SnS2 (single layer): finding the biaxial strain in its plane that gives the wanted mean nearest-neighbour distance

At what biaxial strain in its plane does the mean nearest-neighbour distance of SnS2 (single layer) reach 2.613 Å, within 0.002 Å? We answer this with MACE-MPA-0 calculations in MACE. The calculations can be done at 0, +1, +2 and +4 %. No other settings are available.

First run: at 0 %, we get 2.598 Å. With the value too low, we look to what we know: stretching a crystal usually moves its atoms apart. This points to +1 %, which gives 2.608 Å. We moved in the right direction but fell short. So we go on to +2 %. It gives 2.619 Å. The target of 2.613 Å is bracketed by +1 % and +2 %, which are neighbouring settings. Both results still fall outside the tolerance. We report +1 % as the closest, with 2.608 Å. If we draw a straight line between the two results, the target sits at about +1.5 %.